### Which biaxial strain in the (0001) plane gives CuScO2 (P6_3/mmc) the volume per atom I want

This page records a search for the biaxial strain in the (0001) plane that brings the volume per atom of CuScO2 (P6_3/mmc) to 12.45 Å³ (tolerance 0.03 Å³), using PBEsol in VASP 6.6.1. I have -3, -2, -1 and 0 % to choose from when setting up runs, and nothing in between.

I began with -3 % and got 12.06 Å³. The result so far is too low. Since stretching a crystal usually gives it more volume, I moved to -2 %, which gives 12.24 Å³. The linear estimate from the last two points is about -0.8 %. I ran the closest available setting, -1 %, and got 12.43 Å³. That meets the target: -1 %, with 12.43 Å³, after three runs.